For Ti3NbSi2Ge2 (Pmmm), the strain along [001] under uniaxial stress giving a volume per atom of 15.553 Å³ within 0.005 Å³ is located with r2SCAN calculations in VASP 6.6.1. Runs are restricted to -2, -1, 0, +1 and +2 %, and no other settings can be used.

A first run is made at 0 %, giving 15.570 Å³.

It is known that stretching a crystal usually gives it more volume. With the current value too high, -1 % was therefore chosen next, and 15.543 Å³ was obtained. The target of 15.553 Å³ is bracketed by the adjacent settings -1 % and 0 %, neither of which is close enough. The best available result is therefore 15.543 Å³, from -1 %. A straight line between the two results reaches 15.553 Å³ at approximately -0.6 %.